Search of crystals of space group P-62m for a given degree of spin polarisation near the Fermi level

Which of 11 crystals of space group P-62m has a degree of spin polarisation near the Fermi level of 39.2 %, within 2.0 %? Candidates are calculated one by one with PBE in GPAW. Geometry came from a prior PBEsol relaxation. Mean atomic mass, already available, per candidate:

```
candidate  mean atomic mass (u)
MnPdSi                       63
MnNiP                        48
Li6CoPb2                     57
CrNiAs                       62
TaMnSi                       88
Li6FePb2                     57
NbMnSi                       59
NbCrPb                      117
CoAuAs                      110
PdRuSi                       79
ScV3As5                      64
```

Guide for the selection: in earlier results for crystals of space group P-62m, mean atomic masses and degrees of spin polarisation near the Fermi level mostly move in opposite directions.

First candidate: NbMnSi. Degree of spin polarisation near the Fermi level: 41.6 %.

Result too high. Next candidate CrNiAs, mean atomic mass 62 u, higher than before. Result 49.9 %.

CrNiAs breaks the rule of thumb. Other factors besides mean atomic mass matter here. Result too high. Next candidate PdRuSi, mean atomic mass 79 u, higher than before. Result 3.5 %.

From a linear estimate, the target lies at a mean atomic mass of about 66 u. ScV3As5 has 64 u and yields 39.2 %.

This crystal is the one the search was looking for.